### Search among films with (0001) faces for a target ionisation energy

This section searches 16 films with (0001) faces for an ionisation energy of 9.71 eV, within 0.20 eV. Each candidate is calculated in turn with HSE06@PBE in GPAW. A prior relaxation with PBEsol provided the structures for these calculations.

For each candidate, the band gap is already known from previous calculations. The table collects these values.

```
candidate        crystal structure                               film  band gap (eV)
Si3Cl(0001)                      –  10 Å, H-capped, Cl at the surface           1.35
SiGe(0001)                P6_3/mmc                   19.3 Å, H-capped           1.39
Si(0001)                  P6_3/mmc                    9.5 Å, H-capped           1.49
SiO2(0001)                       –              9 Å, O at the surface           5.64
La2O3(0001)                  P-3m1                              6.0 Å           5.43
Si5Se2O8(0001)                   –             9 Å, Se at the surface           3.56
Si15P2N18(0001)                  –              7 Å, P at the surface           2.81
Al8In2O15(0001)                  –            11 Å, In at the surface           3.69
Sr3AlN3(0001)               P6_3/m                             13.3 Å           1.55
C5S2O8(0001)                     –              8 Å, S at the surface           3.85
Lu2S3(0001)                   R-3c                             12.0 Å           3.30
In2S3(0001)                   R-3c                             11.7 Å           1.69
MgSnO3(0001)                   R-3                             18.8 Å           4.54
Ga3NO3(0001)                P6_3/m                              7.8 Å           2.06
C(0001)                   P6_3/mmc                    8.3 Å, H-capped           3.25
GeO2(0001)                  P3_121                              9.5 Å           5.41
```

Within films with (0001) faces, the ionisation energy is mostly higher where the band gap is larger. This rule from earlier results directs the search.

Candidate 1 is Al8In2O15(0001), with an ionisation energy of 5.86 eV.

The result is too low. So the search turns to a larger band gap. The choice is SiO2(0001), at 5.64 eV. Its result is 9.75 eV.

The target of 9.71 eV is reached within the tolerance. This crystal is the answer, found after two runs.